Calculations with LDA in VASP are made one candidate at a time, to find which of 9 films with (010) faces has a minimum direct gap of 1.30 eV, within 0.05 eV. As a starting point, here is the mean nearest-neighbour distance of each candidate from earlier calculations.

```
candidate        crystal structure   film  mean nearest-neighbour distance (Å)
Li3Zn2SbO6(010)               C2/m  4.5 Å                                1.929
ZrO2(010)                   P2_1/c  5.2 Å                                1.971
LaYO3(010)                  P2_1/m  3.7 Å                                2.161
AlIn2SbAs2(010)               Imm2  4.3 Å                                2.539
NbAlO4(010)                   Cmmm  9.7 Å                                1.889
MgZnO2(010)                     Cm  8.1 Å                                1.902
ZnCdSb3I(010)                   Cc  5.0 Å                                2.668
AlIn2As2P(010)                  Cm  8.2 Å                                2.431
ZnCdHgS3(010)                 Imm2  7.9 Å                                2.364
```

Among films with (010) faces, a larger mean nearest-neighbour distance has mostly gone together with a smaller minimum direct gap in earlier results, and that pattern guides the search. To begin, LaYO3(010) is calculated. Its minimum direct gap is 3.49 eV. Above the target, then. Next in line is ZnCdSb3I(010), chosen for its larger mean nearest-neighbour distance of 2.668 Å, and it gives 0.93 eV. Going by a straight line through the last two results, the target should sit at a mean nearest-neighbour distance of about 2.595 Å. Next comes AlIn2SbAs2(010) (2.539 Å), giving 0.95 eV. Below the target, then. Next in line is AlIn2As2P(010), chosen for its smaller mean nearest-neighbour distance of 2.431 Å, and it gives 1.31 eV. This is the crystal the search was looking for, found after four runs.